We calculate the electronic permittivity of 11 crystals that contain oxygen one by one with LDA in VASP until one reaches 2.546 within 0.090. Before these calculations, the crystal structures are relaxed with r2SCAN. Earlier calculations give the band gap of each candidate, as the following table lists.

\begin{tabular}{lr}
\hline
candidate & band gap (eV) \\
\hline
SiO2 (P3\_221) & 5.71 \\
ScInW2O8 (P-3m1) & 3.28 \\
Zn2SiSnO6 (R3) & 2.17 \\
SnO2 (P3\_221) & 1.74 \\
BaTiO3 (R3m) & 2.39 \\
Sr2HfSiO6 (Fm-3m) & 4.16 \\
LiTaO3 (R3c) & 3.75 \\
Ti2SnPbO6 (I4mm) & 1.04 \\
HfGeO4 (I4\_1/amd) & 4.21 \\
HfSiO4 (I4\_1/amd) & 5.27 \\
Ba2TaBiO6 (C2/m) & 2.39 \\
\hline
\end{tabular}

For crystals that contain oxygen, earlier results link a larger band gap to a mostly lower electronic permittivity, and the search relies on this link. The first candidate is LiTaO3, and its electronic permittivity comes out as 5.116. Since the result is too high, the next candidate has a larger band gap. We choose HfSiO4 (5.27 eV) and obtain 3.969. To bring the result down, we take a crystal with a larger band gap, namely SiO2 at 5.71 eV. Its result is 2.490. This crystal is the one the search looks for, so it ends here.